**Finding the strain along [100] under uniaxial stress that gives Zn3Pt3Sn2 (Pmm2) a prescribed volume per atom**

The question to be answered is at which strain along [100] under uniaxial stress the volume per atom of Zn3Pt3Sn2 (Pmm2) reaches 17.769 Å³, within 0.008 Å³. It is answered by calculations with PET-OMat-S in UPET 0.3.1. Only a limited set of settings is available for the calculations, namely -2.4, -1.6, -0.8 and 0 %.

A starting value of 17.733 Å³ is obtained at 0 %.
At the first setting, which lies at one end of those available, the value is too low. It follows that the next candidate is −1.6 %. This run gives 17.794 Å³.
The linear estimate from the last two runs is about −0.94 %. Since −0.8 % is the nearest available setting, it is chosen, and it gives 17.755 Å³.
Between −1.6 % and −0.8 %, which are neighbours among the available settings, the result passes through 17.769 Å³. Neither value is within the tolerance, however. The setting −0.8 % comes closest, giving 17.755 Å³. If a straight line is drawn between the two results, the target is met at about −1.09 %.